Choosing among crystals that contain aluminium by their formation energies

Which of 9 crystals that contain aluminium has a formation energy of -0.7284 eV/atom, within 0.0500 eV/atom? The formation energy is calculated with PET-OMat-S in UPET 0.3.1, one candidate at a time.

The mean nearest-neighbour distance of the candidates, from earlier calculations, is as follows.

| candidate | structure | mean nearest-neighbour distance (Å) |
|---|---|---|
| ScAlSeS2 | P2/m | 2.4582 |
| Y3Al4N7 | C2/m | 2.0720 |
| Al2Co4SiGe3 | Cm | 2.3621 |
| Ti2AlC | P6_3/mmc | 2.3057 |
| TiAl2 | I4_1/amd | 2.7370 |
| Al5Co3Cu4 | Cmm2 | 2.3665 |
| Al3P2N | Cmc2_1 | 2.0809 |
| Al2AgSn2Sb | P-6m2 | 2.9216 |
| MgAl3Si8 | R-3m | 2.5133 |

Among crystals that contain aluminium, a larger mean nearest-neighbour distance mostly goes with a higher formation energy, according to earlier results. We use this to choose the next candidate. The search starts with Y3Al4N7, which gives -1.3032 eV/atom. Since the value is too low, we choose Al2Co4SiGe3, whose mean nearest-neighbour distance is larger, at 2.3621 Å. Its result is -0.3499 eV/atom. The linear estimate from the last two results is a mean nearest-neighbour distance of about 2.2469 Å. Of the crystals left, Ti2AlC, at 2.3057 Å, is nearest, and it gives -0.7358 eV/atom. This crystal meets the target of -0.7284 eV/atom within the tolerance, so it is the one we wanted.